Our question concerns ZnGeP2 (P-4m2): which share of Ge replaced by Si yields a lattice parameter b of 5.261 Å within 0.006 Å? We proceed by running r2SCAN calculations in the unnamed plane-wave code. Calculations are available only at 0, 33.3, 66.7 and 100 %, so the answer has to be one of these settings.

At 0 %, the starting point, the result is 5.383 Å. The first run used a setting at the end of the available range, and its result was too high. Only settings on one side therefore remain, and the next to try is 66.7 %, which gives 5.300 Å. The linear estimate from the last two runs is about 98 %. The nearest setting we can use is 100 %, giving 5.261 Å. The result is therefore acceptable and no further runs are needed.